We searched for the pressure that brought the lattice parameter a of BaO (rock salt) to 5.3987 Å, to within 0.0050 Å, using LDA calculations in SIESTA. Only a fixed set of settings was available for the simulations: 0, 1.5, 3 and 6 GPa.

The search began at 0 GPa, which gave 5.4569 Å. With the current value too high, the search drew on a basic fact: pressure usually shortens the lattice parameters. Following it, the next run was made at 3 GPa and gave 5.3981 Å. This matched 5.3987 Å closely enough, and the search was complete. The runs, interpolated, placed exactly 5.3987 Å near 2.97 GPa.